### Finding the biaxial strain in its plane that gives PtSeS (single layer) a set mean nearest-neighbour distance

The task: find the biaxial strain in its plane that gives PtSeS (single layer) a mean nearest-neighbour distance of 2.3994 Å, within 0.0020 Å. We calculate with PBEsol in VASP. Only a fixed set of settings is available: -3, -1.5, 0, +1.5 and +3 %.

The first run, at 0 %, gives 2.4136 Å.

Here stretching a crystal usually moves its atoms apart. Our result is too high, so -1.5 % is the sensible next step. It yields 2.4045 Å.

We draw a straight line through the last two results. It hits the target near -2.3 %. We run at -3 %, the closest setting, and get 2.3966 Å.

Two neighbouring settings, -3 % and -1.5 %, enclose the target of 2.3994 Å. Still, both results miss the tolerance, and no setting lies between them. We take -3 % as the closest, at 2.3966 Å. The straight-line estimate for the target is about -2.5 %.